In this example we search among 14 films with (110) faces. The goal is an ionisation energy of 3.7 eV, within 0.2 eV. We run PBE calculations in SIESTA, one candidate after another. Before these calculations, the structures were relaxed. The method used for that step was PBEsol.

Earlier calculations give the band gap of each candidate. The table below lists these values.

| candidate | crystal structure | film | band gap (eV) |
|---|---|---|---|
| TiO2(110) | C2/m | 3.6 Å | 3.2 |
| Mg2ZnSnO4(110) | I4mm | 8.7 Å | 2.0 |
| MgO(110) | rock salt | 6.0 Å | 2.0 |
| Ca3BN3(110) | P4/mmm | 7.5 Å | 1.0 |
| SiGeO4(110) | I4_1md | 8.6 Å | 2.8 |
| BaTe(110) | rock salt | 9.8 Å | 2.1 |
| CdGeAs2(110) | I-42d | 8.4 Å | 0.6 |
| LuAuSn(110) | half-Heusler | 4.6 Å | 0.4 |
| HfGeTe4(110) | Cmc2_1 | 3.8 Å | 1.2 |
| SnSe(110) | rock salt | 4.2 Å | 1.2 |
| GaN(110) | zinc blende | 9.5 Å | 1.7 |
| Al5As2P3(110) | – | 10 Å, As at the surface | 0.8 |
| MgZnHF3(110) | Cmcm | 9.0 Å | 5.6 |
| SiCO4(110) | C222_1 | 13.3 Å | 2.9 |

Here is a useful pattern from earlier results. Among films with (110) faces, the ionisation energy is mostly higher when the band gap is larger. This guides the search.

The first candidate is SiGeO4(110). Its ionisation energy comes out as 8.4 eV.

The result is above what we want. We turn to LuAuSn(110), which has a smaller band gap of 0.4 eV. Its calculation gives 3.6 eV.

So this crystal matches the target of 3.7 eV. We can stop the search now.